The task is to find the pressure that brings the lattice parameter a of TaWMo2Si8 (Cmm2) to 4.51 Å within 0.01 Å. To this end, calculations were performed with PBEsol in GPAW. The available settings are limited to 0, 1.5, 3 and 6 GPa, and calculations at intermediate values are not possible.

The initial run was made at 1.5 GPa and produced 4.54 Å.
Because pressure usually shortens the lattice parameters, a value that is too high indicates which side of the range to pursue. The run at 6 GPa was chosen on that basis and yields 4.51 Å.
This lies within the tolerance of the target, and the search is concluded after two runs.